Finding the share of In replaced by Al for a set mean nearest-neighbour distance in In2SbP (Cm)

Here, PBE calculations in the unnamed plane-wave code locate the share of In replaced by Al that gives In2SbP (Cm) a mean nearest-neighbour distance of 2.6234 Å to within 0.0200 Å. Only the settings 0, 25, 50, 75 and 100 % are available for this search.

Starting at 75 %, the calculation gives 2.4905 Å. The result lies below the target. A second run at 50 % shows the direction and gives 2.5282 Å. The value moved toward the target without reaching it. A run further on, at 25 %, gives 2.5649 Å. The last step moved the right way but not far enough, so the next run goes further, to 0 %. It gives 2.6566 Å. Between the neighbouring settings 0 % and 25 % the result passes 2.6234 Å, yet neither setting reaches the tolerance. The search reports 0 % as the closest, with 2.6566 Å, and estimates from a straight line that the target lies at about 9 %.